We have 12 crystals of four elements. We want one with a longitudinal speed of sound of 9.0 km/s, give or take 0.1 km/s. Each candidate is calculated in turn, using PET-OMat-S in UPET 0.3.1.

From earlier calculations, we have the following values of volume per atom.

```
candidate    structure  volume per atom (Å³)
Al2Ga3BiAs4        R3m                 25.47
Hf2Ti4CN         P-3m1                 15.16
Zr7HfC5N3           Cm                 12.64
ScZnAsSe           R3m                 26.39
Zr2Hf4C5N           Pm                 12.57
CoNi2PdPt           Pc                 12.93
Sc2Co3Ru3C2      P-4m2                 12.40
CrMoCN           P-6m2                  9.22
VWSi2Ge2          Amm2                 14.25
AlGaInN3          P2_1                 12.59
Ti3Ta2VN6         Amm2                  9.82
Nb2Cr2CN          P4mm                 11.58
```

Among crystals of four elements, a larger volume per atom mostly goes with a lower longitudinal speed of sound. This guides our choice.

Our first calculation is for Ti3Ta2VN6. It gives 7.3 km/s. Since the value is too low, a crystal with a smaller volume per atom is chosen next. This is CrMoCN, with 9.22 Å³, and it gives 9.0 km/s. This crystal is the one we were looking for.